The target is a volume per atom of 13.19 Å³ for YNbO4 (Cmmm), with an accepted deviation of 0.04 Å³. The required pressure is found from a series of PBE calculations in Quantum ESPRESSO. The available settings are limited to 0, 2.5, 5 and 7.5 GPa, and no runs are possible at other values.

A first calculation at 0 GPa yields 13.49 Å³. The value obtained so far is too high. Since pressure lowers the volume per atom, the next run is made with 2.5 GPa, which gives 13.29 Å³.

The value moved toward the target without reaching it. The setting is therefore advanced further, to 5 GPa, where 13.11 Å³ is obtained. Neither 2.5 GPa nor 5 GPa gives a result within the tolerance, although the target of 13.19 Å³ lies between their results and no setting exists between them. The nearest result is 13.11 Å³, obtained for 5 GPa. By straight-line interpolation, the target would be reached at about 3.9 GPa.